**Dependence of the volume per atom of LiAg (CsCl type) on biaxial strain in the (110) plane**

The question is at which biaxial strain in the (110) plane the volume per atom of LiAg (CsCl type) reaches 15.250 Å³, within 0.030 Å³. Calculations with PBEsol in SIESTA answer it. Calculations are available only at -1, 0, +1 and +2 %, so the answer must be chosen from these settings.

At 0 %, the starting point, the result is 15.033 Å³. Because stretching a crystal usually gives it more volume, a value that is too low calls for a move to +2 %. That setting gives 15.355 Å³. A linear estimate from the last two results puts the target at about +1.3 %, so the run is made at +1 %, the closest setting available, and gives 15.191 Å³. The search ends without a match. Neighbouring settings +1 % and +2 % give results on either side of 15.250 Å³, neither within the tolerance. Of the two, +1 % comes closest with 15.191 Å³. Interpolating linearly between them gives about +1.4 % for the target.